Aim: find the strain along [010] under uniaxial stress at which Ni3PtSi4 (Pm) has a uniaxial stress of 1.922 GPa, within 0.300 GPa, using PBE in the unnamed plane-wave code. Runs are possible only at -3, -1.5, +1.5 and +3 %.

The first run, at -1.5 %, gives -1.461 GPa.

More stretching needs more tensile stress. With the current value too low, the next setting is +1.5 %, which yields 1.861 GPa.

With this result inside the tolerance, the search is complete.